The transverse strain of SrCuO2 (Cmcm) is to reach -0.23 %, within 0.05 %, by choice of the strain along [010] under uniaxial stress. Runs use HISS in the unnamed code. The available settings are limited to -2, -1, +1 and +2 %.

Starting at +2 % gives -0.50 %. The value so far is too low. Since a crystal that is stretched in one direction usually shrinks across it, the next run uses +1 %, which gives -0.25 %. That is close enough to the target, so the search stops here.